At what share of O replaced by Se does LiNbO2 (P6_3/mmc) have a maximum gap near the Fermi level of 1.475 eV, within 0.050 eV? vdW-DF3-opt1 runs in Quantum ESPRESSO are used to find out. These calculations used structures already relaxed with HSE06. At 0, 2.78, 6.25 and 25 % a run is possible, and at no other setting.

A first calculation at 25 % returns 0.932 eV.

Already at an end of the range, the first run gave a value that is too low. That leaves settings on one side only. Next is 2.78 %, which gives 1.609 eV.

From the last two runs, a linear estimate gives roughly 7.2 %. 6.25 % is the nearest setting on offer, and it yields 1.372 eV.

Between 2.78 % and 6.25 %, two neighbouring settings, the result passes 1.475 eV. Neither is close enough. 6.25 % is nearest, with 1.372 eV. By a straight line, the target would be reached at about 4.7 %.